Adjustment of shear strain between [0001] and [1-100] to reach a prescribed minimum optical phonon frequency for Li2SnN2 (P-3m1)

At which shear strain between [0001] and [1-100] does the minimum optical phonon frequency of Li2SnN2 (P-3m1) come to 247.9 cm⁻¹, within 0.4 cm⁻¹? This is answered by PBEsol calculations carried out in the unnamed plane-wave code. Only 0, +1.12, +2.25 and +3.38 % are supported as settings for new runs.

Starting at 0 %, the result is 252.9 cm⁻¹.

The opening run at the outermost setting gave too high a value. The search was accordingly continued on the only side left, with +1.12 %, for which 250.4 cm⁻¹ was obtained.

Linear estimation from the last two runs gives about +2.2 %. The run is made at +2.25 %, the closest available, with the result 247.8 cm⁻¹.

The target of 247.9 cm⁻¹ is thus met within the tolerance, and the search is concluded after three runs.

For reference, the runs are tabulated below in the order of execution.

```
strain (%)  min. optical phonon at Γ (cm⁻¹)
0                                     252.9
1.12                                  250.4
2.25                                  247.8
```